Tuning the volume per atom of SiC7 (P-43m) by biaxial strain in the (001) plane

The task in this entry is to find the biaxial strain in the (001) plane at which the volume per atom of SiC7 (P-43m) comes to 7.00 Å³, with a tolerance of 0.01 Å³. I use PBE in GPAW. The available settings are limited to 0, +0.8, +1.6 and +2.4 %. No other settings can be run.

At +2.4 % the result is 7.18 Å³.

The value so far is too high. Since stretching a crystal usually gives it more volume, I move to +1.6 %, which gives 7.09 Å³.

On a straight line through the last two runs the target lies at about +0.80 %, so I go to +0.8 %, the nearest setting on offer. It gives 7.00 Å³.

With this value inside the tolerance, the search is complete after three runs.